The aim is to find, among 11 crystals of three elements, one with an electronic permittivity of 2.481 within 0.200. Candidates are calculated one after the other with PBE in the unnamed code.

Earlier calculations give the minimum direct gap for every candidate, as shown in the following table.

| candidate | minimum direct gap (eV) |
|---|---|
| Rb2ZrCl6 (Fm-3m) | 3.64 |
| KAlF4 (I-4m2) | 6.43 |
| AgBiO2 (R-3m) | 2.04 |
| Mg3ZnSe4 (P-43m) | 2.08 |
| MgZn2O3 (P-3m1) | 1.74 |
| KZnF3 (cubic perovskite) | 5.22 |
| HfSi2N4 (Cc) | 2.04 |
| Zn3CdS4 (P3m1) | 1.50 |
| SiSn3C4 (P-43m) | 1.67 |
| Si4SnC5 (P3m1) | 2.22 |
| CdCO3 (R-3c) | 3.61 |

For crystals of three elements, earlier results indicate that the electronic permittivity is mostly lower where the minimum direct gap is larger. The choice of candidates follows this.

We start with CdCO3, which gives 3.351.

Above the target, the search moves to a larger minimum direct gap and takes Rb2ZrCl6 (3.64 eV). This gives 2.782.

The value is too high, so we turn to KZnF3, whose minimum direct gap is larger at 5.22 eV. Its result is 2.375.

This crystal meets the target of 2.481 within the tolerance, and the search stops.